To see at which pressure Ge5Sn3 (P3m1) attains a volume per atom of 28.28 Å³, within 0.06 Å³, we run a sequence of calculations with PBE in GPAW 26.7.0. We should keep in mind that runs can only be made at the following settings: 0, 0.5, 1 and 2 GPa.

At 1 GPa, the starting point, the result is 27.86 Å³. The value so far is too low. Since pressure lowers the volume per atom, the next setting should lie on the side this indicates, and so we take 0 GPa, which gives 28.44 Å³. From a linear estimate based on the last two runs, the target should lie near 0.28 GPa. The run at 0.5 GPa, as close as the settings allow, gives 28.14 Å³. No available setting meets the tolerance. The target of 28.28 Å³ lies between the results for the neighbouring settings 0 GPa and 0.5 GPa, yet both miss it by too much. The nearest is 0.5 GPa, with 28.14 Å³, and linear interpolation places the target at roughly 0.27 GPa.